This example shows how to search 11 crystals of space group Pmmm for a density of 2.264 g/cm³, to within 0.400 g/cm³, by calculating the density of one candidate at a time with PET-OMat-S in UPET 0.3.1.

We can make use of the mean atomic mass, which is known for every candidate and given in this table.

| candidate | mean atomic mass (u) |
|---|---|
| Al4NiCu3 | 45 |
| Hf3GeO8 | 61 |
| Tl2Pt10AsP | 176 |
| Fe2Co3Ni2Pt | 75 |
| Mn2AlAu | 83 |
| Rb3NaH4 | 35 |
| Mn3Ga2Co3N2 | 51 |
| NiPdPt2 | 139 |
| NbCoRuMo | 87 |
| Al4Co2NiAg | 49 |
| Co3NiSi8 | 38 |

A helpful pattern from earlier results on crystals of space group Pmmm is that a higher mean atomic mass usually comes with a higher density. We follow it when choosing.

Our first calculation is for Mn2AlAu, and it gives 9.337 g/cm³. We are above the target, so we go to Rb3NaH4, whose mean atomic mass is lower at 35 u. This gives 2.417 g/cm³. This lies within the tolerance, so we have found our crystal after two runs.